## The minimum optical phonon frequency of AlB2 (P6/mmm) versus the biaxial strain in the (10-10) plane, and where it meets the target

Which biaxial strain in the (10-10) plane brings the minimum optical phonon frequency of AlB2 (P6/mmm) to 292 cm⁻¹, give or take 3 cm⁻¹? The calculations below, done with PBEsol in VASP, settle it. Settings other than 0, +0.75, +1.5 and +2.25 % could not be run, so only those values are covered.

First try: 0 %, which gives 301 cm⁻¹. With the first run at the end of the range already too high, the search could only move one way. Running +1.5 % gave 267 cm⁻¹. Between 0 % and +1.5 % the target is crossed, so +0.75 % comes next. That gives 284 cm⁻¹. The search ends without a match. Results for 0 % and +0.75 % bracket 292 cm⁻¹, yet both miss the tolerance. Of the two, +0.75 % is closer (284 cm⁻¹). A linear estimate puts the target at about +0.40 %.